We look for the strain along [0001] under uniaxial stress that brings the band gap of B2O3 (P3_121) to 8.59 eV, within 0.01 eV, using HSE06@PBE calculations in GPAW 26.7.0. The structures come from an earlier relaxation with r2SCAN. Only the settings -3, -1.5, 0, +1.5 and +3 % are available for calculation.

The first run, at 0 %, gives 8.53 eV. We are below the target but cannot yet tell which way to move, so the next run uses -3 % and returns 8.59 eV. This one is within the tolerance, and the search finishes.